Question: which of these 11 crystals that contain zinc reaches an effective hole mass of 0.26 mₑ, within 0.02 mₑ? I answer it by calculating candidates one by one with PBE+D3 in CP2K. The structures used here had already been relaxed with PBEsol. The table below shows the minimum direct gap for every candidate, taken from earlier calculations.

```
candidate,structure,minimum direct gap (eV)
Mg3Zn5Se4S4,Pm,1.88
Zn3CdO4,Cm,0.36
Zn2Cd2TeSe3,Cm,0.38
MgZn4CdS6,C2,2.10
Mg2ZnHg2Te5,Cm,0.69
MgZn4CdSe6,C2,1.32
MgZn4CdTe6,C2,1.30
ZnSiN2,R3m,0.92
Zn4Si2GeSnN8,P1,2.06
MgZn5O6,P31m,1.15
Zn2Cd4Se3S3,P3m1,0.75
```

Earlier results for crystals that contain zinc show that those with a larger minimum direct gap mostly have a larger effective hole mass. I use this to choose the next candidate.

For Mg3Zn5Se4S4, my first candidate, I obtain 0.40 mₑ. The value is too high, so the next candidate is MgZn4CdSe6, with a smaller minimum direct gap of 1.32 eV. It yields 0.26 mₑ. This is the crystal I was looking for, found after two runs.